### Tuning the mean nearest-neighbour distance of PtMo (Pmma) by biaxial strain in the (010) plane

The question here concerns PtMo (Pmma): for what biaxial strain in the (010) plane is its mean nearest-neighbour distance equal to 2.689 Å, within 0.001 Å? I address it with PBEsol, as implemented in the unnamed code. Calculations are available only at the following settings: 0, +0.75, +1.5 and +2.25 %.

I started the search at 0 %, where the value comes out as 2.719 Å. I began at one end of the range of settings, and the result there was too high. All remaining candidates lie on the opposite side, so the second run uses +1.5 %. It gives 2.698 Å. The straight line through the previous two results meets the target near +2.14 %. I chose +2.25 % as the closest setting and obtained 2.689 Å. With this result inside the tolerance, no further runs are needed. The search took three runs.

Every run mentioned above is listed in the next table, in the sequence in which I carried them out.

| strain (%) | mean nearest-neighbour distance (Å) |
|---|---|
| 0 | 2.719 |
| 1.5 | 2.698 |
| 2.25 | 2.689 |